To find the share of Si replaced by Ge at which Si3SnO8 (C2) has a band gap of 3.388 eV (within 0.070 eV), I ran PBEsol calculations in the unnamed code. We can run the calculations at 0, 33.3, 66.7 and 100 % and at no other setting.

I started at 0 %, which gives 3.543 eV. The opening run was at the limit of the settings and gave too high a value. All other settings are therefore on the same side, and 33.3 % came next. It returned 3.185 eV. No available setting hits 3.388 eV within the tolerance. The target falls between 0 % and 33.3 %, and of these 0 % comes closest with 3.543 eV. Linear interpolation between them puts the target at roughly 14 %.